The biaxial strain in the (001) plane is sought at which Au6PdPt (P4/mmm) has an in-plane stress of -2.1 GPa, to within 0.2 GPa. The in-plane stress is calculated with PBE using VASP 6.6.1. Calculations are available only at the following settings: -2.4, -1.2, +1.2 and +2.4 %.

A first calculation at +2.4 % gives 1.0 GPa. It is known that more stretching needs more tensile stress. As the value was too high, the search moved to -1.2 %, and the result was -1.0 GPa. A straight line through the last two runs reaches the target at about -3.2 %. The nearest available setting is -2.4 %, which gives -2.2 GPa. This is within the tolerance, and the search was stopped after three runs.